To identify which of 12 crystals of two elements reaches a minimum optical phonon frequency of 88 cm⁻¹, within 9 cm⁻¹, the candidates are calculated in turn with r2SCAN in VASP 6.6.1. The volume per atom of each candidate is known from earlier calculations and is listed below.

| candidate | volume per atom (Å³) |
|---|---|
| CeO2 (fluorite) | 13.383 |
| TaH2 (fluorite) | 7.674 |
| GaSb (R-3m) | 29.127 |
| Fe3Si (Cu3Au type) | 11.618 |
| Th2In (I4/mcm) | 30.847 |
| CaCl2 (Pbcn) | 27.794 |
| ScAu2 (I4/mmm) | 18.366 |
| GeO2 (P3_121) | 13.720 |
| LaB2 (I4/mmm) | 19.320 |
| Al3Rh (P4/mmm) | 14.863 |
| VIr (P4/mmm) | 13.713 |
| TaRh3 (Cu3Au type) | 14.492 |

For crystals of two elements, a larger volume per atom has mostly been found together with a lower minimum optical phonon frequency. The next candidate is chosen on this basis.

As the first candidate, CeO2 is calculated, and its minimum optical phonon frequency comes out as 271 cm⁻¹. This is too high, so a crystal with a larger volume per atom is taken next: ScAu2, with 18.366 Å³. It gives 92 cm⁻¹. The target is met by this crystal, so no further candidates are examined.